### Determination of the strain along [001] under uniaxial stress required for a target transverse strain in HfSiO4 (Cmmm)

The strain along [001] under uniaxial stress at which the transverse strain of HfSiO4 (Cmmm) reaches −0.221 %, within 0.040 %, was determined from PET-OMat-S calculations performed with UPET. Only the settings -1.5, -0.75, +0.75 and +1.5 % could be sampled in the calculations.

At +1.5 %, a value of −0.438 % was obtained. The value obtained so far was too low. Since a crystal that is stretched in one direction usually shrinks across it, the search moved to +0.75 %, which gave −0.222 %. Agreement within the tolerance was thereby reached after two runs, and the search was ended.